Crystals that contain dysprosium: search by net spin moment per atom outside the frozen 4f shells

Among 11 crystals that contain dysprosium, a crystal is sought whose net spin moment per atom outside the frozen 4f shells is 1.74 μB ± 0.07 μB. Candidates are calculated one by one with PBE+U in VASP. The volume per atom of each candidate is known from earlier calculations and is listed below.

| candidate | structure | volume per atom (Å³) |
|---|---|---|
| EuDyOsB2 | Pnma | 19.4 |
| GdDyAl | Pnma | 26.9 |
| DyNiO3 | Pnma | 10.9 |
| Gd2Dy2B5 | Pbam | 18.7 |
| EuDyCoGe2 | C2/m | 21.6 |
| BaDyFe2O5 | Pmma | 13.4 |
| DyYMn2O6 | P3 | 12.9 |
| GdDy2Tl5 | Cmcm | 27.5 |
| EuDy3Zn5Si6 | Cmc2_1 | 19.8 |
| Eu2DyIn3Pb2 | Cmcm | 29.8 |
| Dy2CrSbO7 | Imma | 12.4 |

Rule from earlier results, limited to crystals that contain dysprosium: a larger volume per atom mostly goes with a larger net spin moment per atom outside the frozen 4f shells. This rule guides the choice.

Calculation begins with EuDyOsB2, which gives 0.00 μB.

The value is below the target, which calls for a larger volume per atom. Eu2DyIn3Pb2, at 29.8 Å³, gives 1.78 μB.

The tolerance is met, and this crystal is the one looked for. The search took two runs.